### Finding the pressure that gives MgZnO2 (P3m1) the wanted band gap

The aim here is to find the pressure at which the band gap of MgZnO2 (P3m1) reaches 2.36 eV, within 0.01 eV. The calculations use r2SCAN in Quantum ESPRESSO. We took the crystal structures as relaxed beforehand with PBEsol. Only the settings 0, 1.5, 3 and 6 GPa were available for the calculations.

The first run, at 0 GPa, gives 2.33 eV. Our first run used the outermost setting there is, and the value it gave is too low. That leaves just one side to explore, so we move on to 3 GPa, which yields 2.39 eV. Drawing a straight line through the last two results, we expect the target at about 1.5 GPa. The nearest setting we can use is 1.5 GPa. It gives 2.36 eV. The result is within the tolerance, so the search is complete after three runs in total.

All of the runs described above are gathered in the table that follows, in the order they were made.

| pressure (GPa) | band gap (eV) |
|---|---|
| 0 | 2.33 |
| 3 | 2.39 |
| 1.5 | 2.36 |